**Matching a wanted minimum direct gap within crystals that contain zirconium**

This search looks among 12 crystals that contain zirconium for one whose minimum direct gap is 2.775 eV within 0.100 eV, calculating candidates one by one with rVV10 in VASP 6.6.1. Earlier calculations provide the volume per atom for every candidate, as summarised below.

```
candidate,volume per atom (Å³)
ZrS2 (R-3m),23.2
ZrSn3Se8 (P-3m1),27.0
ZrS3 (P2_1/m),21.4
ZrHfPb2O6 (P4mm),14.8
Zr2SiGeO8 (I-4m2),11.7
ZrSeS (Cm),24.7
ZrSnSeS3 (P3m1),24.3
ZrSeS (P3m1),24.6
ZrTiPb2O6 (P4mm),14.1
ZrHfO4 (Pc),11.6
Zr3SeS5 (R3),23.6
MgZrO3 (I4/mcm),12.8
```

The choice of candidates was guided by earlier results for crystals that contain zirconium, in which a larger volume per atom mostly came with a smaller minimum direct gap.

The search starts with ZrHfO4, for which the minimum direct gap is 4.166 eV.

The value exceeds the target, so the next candidate has a larger volume per atom. This is ZrS3, with 21.4 Å³, and it gives 1.260 eV.

A straight line through the last two results puts the target at a volume per atom of about 16.3 Å³. Of the remaining candidates, ZrHfPb2O6 comes closest (14.8 Å³), and it gives 2.281 eV.

Following a linear estimate of about 11.6 Å³ for the volume per atom, we choose Zr2SiGeO8, the closest remaining candidate at 11.7 Å³, and obtain 4.422 eV.

A linear estimate from the last two results places the target near a volume per atom of 14.1 Å³, so we take ZrTiPb2O6, the closest remaining candidate at 14.1 Å³, which yields 2.764 eV.

That places it within the tolerance, and the search concludes after five runs.